## Searching among crystals that contain magnesium for a wanted elastic constant C33

Using LDA in the unnamed plane-wave code, we calculate the elastic constant C33 of 9 crystals that contain magnesium one by one until a value of 92.4 GPa, within 10.0 GPa, turns up. Earlier calculations give the following values of volume per atom for the candidates:

```json
[
  {"candidate": "Mg6TeSe3S2", "structure": "P3m1", "volume per atom (Å³)": 25.133},
  {"candidate": "Mg8SiGe2Sn", "structure": "I4/mmm", "volume per atom (Å³)": 21.602},
  {"candidate": "Mg5CdSe6", "structure": "P3m1", "volume per atom (Å³)": 25.611},
  {"candidate": "Na2MgCd", "structure": "P6_3/mmc", "volume per atom (Å³)": 25.761},
  {"candidate": "MgSiN2", "structure": "R3m", "volume per atom (Å³)": 10.549},
  {"candidate": "MgGeO3", "structure": "R-3", "volume per atom (Å³)": 9.470},
  {"candidate": "Na2MgHg", "structure": "P6_3/mmc", "volume per atom (Å³)": 24.630},
  {"candidate": "Mg2ZnCdO4", "structure": "P3m1", "volume per atom (Å³)": 12.369},
  {"candidate": "MgGeN2", "structure": "R3m", "volume per atom (Å³)": 11.619}
]
```

For crystals that contain magnesium, earlier results show that the elastic constant C33 is mostly lower where the volume per atom is larger. We let this guide the search.

Candidate one: MgSiN2. Result: 369.9 GPa.

That result is too high, so a crystal with a larger volume per atom comes next: Na2MgCd, whose volume per atom is 25.761 Å³. It gives 27.4 GPa.

From the last two results, a linear estimate places the target at a volume per atom of about 22.874 Å³. Among the candidates left, Mg8SiGe2Sn with 21.602 Å³ is nearest. It gives 109.2 GPa.

The value is above the target. A larger volume per atom is therefore sought, and Na2MgHg (24.630 Å³) is calculated next, giving 33.1 GPa.

The search comes up empty this time. Every result so far, together with the rule we followed, points to a volume per atom between 21.602 Å³ and 24.630 Å³ for the wanted crystal. Yet no untried candidate has a value in that window. Mg8SiGe2Sn came closest, with 109.2 GPa.